## Searching point defects in crystals that contain antimony for a target defect formation energy

Which of 13 point defects in crystals that contain antimony has a defect formation energy of 3.618 eV, within 0.100 eV? Candidates were calculated one after another with PBEsol in GPAW 26.7.0.

Values of the maximum shift of a host atom from earlier calculations are available for all candidates and are collected in the table below.

```
candidate,crystal structure,defect,max. shift of a host atom (Å)
Ga3Sb2As,P3m1,"Ga interstitial, cell of 25 atoms",0.1
Al2SbAs,P-4m2,"As vacancy, cell of 31 atoms",0.5
GaBSbAs,R3m,"Sb vacancy, cell of 27 atoms",0.7
GaSb,wurtzite,"Ga vacancy, cell of 35 atoms",0.4
InSbTe2Se,–,"Te vacancy (next to 3 Sb), sheet, cell of 34 atoms",0.2
Al3GaBiSb3,Pmm2,"Sb-on-Bi antisite, cell of 32 atoms",0.1
GeBiSbTe4,–,"Bi-on-Te antisite (next to 3 Bi), sheet, cell of 28 atoms",0.1
Bi3SbSe6,–,"Se vacancy (site 3 of 6), sheet, cell of 19 atoms",0.3
BiSbTe3,–,"Sb-on-Te antisite (next to 4 Bi and 2 Sb), sheet, cell of 20 atoms",0.1
Rb2SbBr6,Fm-3m,"C interstitial, cell of 37 atoms",1.4
BiSbTe2Se,–,"Te vacancy (next to 2 Bi and 1 Sb), sheet, cell of 19 atoms",0.3
GeSb2Te3Se,–,"Te-on-Se antisite, sheet, cell of 28 atoms",0.2
Al2SbP,P-4m2,"Al-on-Sb antisite, cell of 32 atoms",0.2
```

The choice of the next candidate was based on earlier results for point defects in crystals that contain antimony, in which a larger maximum shift of a host atom mostly accompanies a higher defect formation energy.

1. The first candidate, the Te-on-Se antisite in GeSb2Te3Se, gives a defect formation energy of 0.230 eV.
2. With the value below the target, we turned to the Sb vacancy in GaBSbAs, whose maximum shift of a host atom is larger at 0.7 Å, giving 3.946 eV.
3. Being too high, the value calls for a smaller maximum shift of a host atom. For the As vacancy in Al2SbAs, with 0.5 Å, the result is 3.607 eV.

No other candidates were needed, because this crystal meets the target of 3.618 eV within the tolerance.